At which biaxial strain in the (0001) plane does the Fermi velocity of PdTe2 (CdI2 type) reach 6.36 ×10⁵ m/s, within 0.02 ×10⁵ m/s? PBEsol calculations in the unnamed plane-wave code are used to find out. Runs are available only at 0, +1, +2 and +3 %.

The first run, at +1 %, gives 6.54 ×10⁵ m/s. Since the result lies above the target and the direction of change is not yet known, a second run follows at 0 %: 6.66 ×10⁵ m/s. The direction was wrong. A run at +2 %, on the opposite side, gives 6.44 ×10⁵ m/s. A linear estimate from the last two runs puts the target near +2.7 %. The closest setting available is +3 %, and it yields 6.35 ×10⁵ m/s. The value falls inside the tolerance, and the search ends here.